Using PBEsol in the unnamed code, we calculate the density of candidates from a set of 10 crystals that contain hafnium, one at a time, until one lies within 0.2 g/cm³ of 5.5 g/cm³. Each candidate comes with a known mean atomic mass, listed below.

| candidate | mean atomic mass (u) |
|---|---|
| ZrHf2Ge3N8 (P1) | 55.6 |
| ZrHfSi2 (Pmc2_1) | 81.5 |
| HfOsSi (P-62m) | 132.3 |
| HfCoNiSi2 (C2/m) | 70.5 |
| HfTiSi2 (Pmmm) | 70.6 |
| ZrHf2Pb3O9 (P4mm) | 80.9 |
| HfTiNbVO8 (Cm) | 41.5 |
| HfTi3N4 (I4/mmm) | 47.3 |
| HfZnCu2S4 (I-42m) | 62.4 |
| HfTi2MoO8 (Cmm2) | 41.5 |

Among crystals that contain hafnium, a higher mean atomic mass mostly goes with a higher density, according to earlier results. That helps us decide which candidate to try. For ZrHf2Ge3N8, the first crystal we try, the result is 7.4 g/cm³. Too high. We pick HfTiNbVO8, whose mean atomic mass is lower at 41.5 u, and obtain 5.6 g/cm³. Its value is close enough to 5.5 g/cm³, which makes it the crystal we wanted. The search took two runs.